Target: electron affinity of Mg4TeSe3 (Cm) equal to 3.513 eV (tolerance 0.002 eV). Varied: thickness of a film with (010) faces. Method: PBEsol, VASP. Calculations are available only at 4.3, 6.4, 8.6 and 10.7 Å.

The search starts at 10.7 Å, which gives 3.518 eV. The search started at an end of the setting range. That run gave a value above the target, so the remaining candidates all lie on one side of it. 8.6 Å is next and gives 3.512 eV. That lies within the tolerance, so no further runs are made.